Search over share of Sb replaced by As for BiSbTe2Se (single layer). Target mean nearest-neighbour distance: 2.90 Å within 0.01 Å. Each run is a PET-OMAD-S calculation in UPET 0.3.1. Calculations can be done for 0, 33.3, 66.7 and 100 % and for no other settings.

The first run is at 100 %. It gives 2.81 Å. Run one was at an extreme setting. The value was below the target. Only one direction is left to search. 66.7 % was tried next. Result: 2.85 Å. The last two points on a straight line give about 25 % for the target. The run goes to 33.3 %, the nearest option, and gives 2.90 Å. This lies within the tolerance. The search ends.